### Finding the share of Sr replaced by Ca that gives SrO (rock salt) a target shear modulus

Search over share of Sr replaced by Ca for SrO (rock salt), target shear modulus 61 GPa within 1 GPa, using PET-OMAD-S in UPET 0.3.1. The settings are limited to 0, 25, 50, 75 and 100 %.

Start at 100 %, giving 76 GPa.

Since the first run already sat at an end of the range and came out too high, the search can only move the other way. 75 % gives 71 GPa.

By a linear estimate the target lies at about 25 %. Next run at 25 %, the nearest setting: 61 GPa.

This lies within tolerance. No further runs are needed.